### Tuning the density of Zr2Hf2C3N (R-3m) by biaxial strain in the (0001) plane

The task in this entry is to find the biaxial strain in the (0001) plane at which the density of Zr2Hf2C3N (R-3m) comes to 9.97 g/cm³, with a tolerance of 0.03 g/cm³. I use PBEsol in VASP 6.6.1. The available settings are limited to -2.4, -1.2, 0, +1.2 and +2.4 %. No other settings can be run.

The first run, at +1.2 %, gives 9.81 g/cm³.

I next try 0 %, because the current value is too low and stretching a crystal usually lowers its density. The run gives 9.97 g/cm³. This result lies close enough to 9.97 g/cm³, and the search ends after two runs.